The pressure that gives BP (zinc blende) a chosen band gap

Here, HSE06 calculations in Quantum ESPRESSO locate the pressure that gives BP (zinc blende) a band gap of 2.00 eV to within 0.01 eV. The geometries rest on a prior relaxation with PBEsol, a different method from the one used for the values. Runs are possible at 0, 3, 6 and 12 GPa only.

The initial setting is 6 GPa, and the result is 1.96 eV. This is below the target. One run does not show which way to move, so a second run follows at 3 GPa. It gives 1.98 eV. The last two runs, joined by a straight line, point to about 0.0 GPa. The search takes 0 GPa, the nearest available, and obtains 2.00 eV. The value falls within the tolerance of the target, which ends the search.

The following table gives all runs in the order in which they were made.

```
pressure (GPa)  band gap (eV)
6                        1.96
3                        1.98
0                        2.00
```